Status of the search among crystals that contain carbon for a wanted density

This search covers 15 crystals that contain carbon. The target is a density of 3.49 g/cm³, with a tolerance of 0.50 g/cm³, and I calculate the candidates singly with CHGNet 0.3.0 in the chgnet package.

For every candidate I already have the mean atomic mass, given in this table.

| candidate | structure | mean atomic mass (u) |
|---|---|---|
| LuNi2B2C | I4/mmm | 54 |
| TaWC2 | P4/mmm | 97 |
| Ti4C3N | R-3m | 30 |
| Si6GeC5 | Cm | 25 |
| Ti5Si3C | P6_3/mcm | 37 |
| Ta5NbC6 | Pmmm | 89 |
| Hf2CN | R-3m | 96 |
| TiVC2 | R-3m | 31 |
| GeC | zinc blende | 42 |
| Si4GeC3 | Cm | 28 |
| LaRu3C2 | P6/mmm | 78 |
| WC | WC type | 98 |
| LiBC | P6_3/mmc | 10 |
| MgZrOs2C4 | P4mm | 68 |
| MgNi3C | Pm-3m | 42 |

Among crystals that contain carbon, earlier results show that a higher mean atomic mass mostly goes with a higher density. I let this guide which candidate to try. I started with WC. Its density comes out as 15.32 g/cm³. Since the result is too high, I moved to LiBC, whose mean atomic mass is lower at 10 u. The result is 2.13 g/cm³. From a linear estimate over the last two runs, the mean atomic mass should be about 19 u. The closest remaining candidate is Si6GeC5 at 25 u, which gives 3.51 g/cm³. This crystal is the one that matches the target of 3.49 g/cm³, so the search is complete.